The shear modulus of 17 crystals that contain aluminium is calculated one by one with MACE-MPA-0 in MACE until one comes within 4.0 GPa of 40.5 GPa. Earlier calculations provide the formation energy for every candidate, as listed in the table.

| candidate | structure | formation energy (eV/atom) |
|---|---|---|
| Al2PN | P3m1 | -0.800 |
| TiAl2W | Cmmm | -0.233 |
| Al2In2Sb3As | Amm2 | -0.169 |
| Al2CuAg | P4/mmm | -0.095 |
| Al6CoNiRu | P3m1 | -0.361 |
| Ti2AlGaO6 | R3 | -2.698 |
| AlGa4N5 | I-4 | -0.712 |
| La2YAl3O9 | P4/mmm | -3.417 |
| Ba2NbAlO6 | P4/mmm | -2.963 |
| Gd2Al4Ga4Co | P4/mmm | -0.445 |
| Al2InBAs4 | Cm | -0.108 |
| Al2TeS | P4/mmm | -0.258 |
| TaAlIr2 | P4/mmm | -0.815 |
| Ti3Al2Ni2Cu3 | Amm2 | -0.220 |
| Sr2TaAlO6 | P4/mmm | -3.174 |
| AlCuPt | P3m1 | -0.362 |
| AlGa3P2N2 | Pm | -0.414 |

Since earlier results for crystals that contain aluminium show that those with a higher formation energy mostly have a lower shear modulus, the formation energy of each candidate offered a guide to where its shear modulus would lie.

The first candidate is La2YAl3O9, and its shear modulus comes out as 123.6 GPa. The result is too high. Turning to a higher formation energy, the next candidate is Gd2Al4Ga4Co (-0.445 eV/atom), which gives 58.6 GPa. The result lies above the target. The next candidate therefore has a higher formation energy: Al2CuAg, at -0.095 eV/atom, which gives 23.2 GPa. A straight line through the last two results puts the target at a formation energy of about -0.266 eV/atom. Of the candidates left, Al2TeS comes nearest (-0.258 eV/atom), and it gives 26.4 GPa. This is too low, so a crystal with a lower formation energy is next: AlGa3P2N2, whose formation energy is -0.414 eV/atom. It gives 44.4 GPa. With this, the search has found the crystal it was looking for after five runs.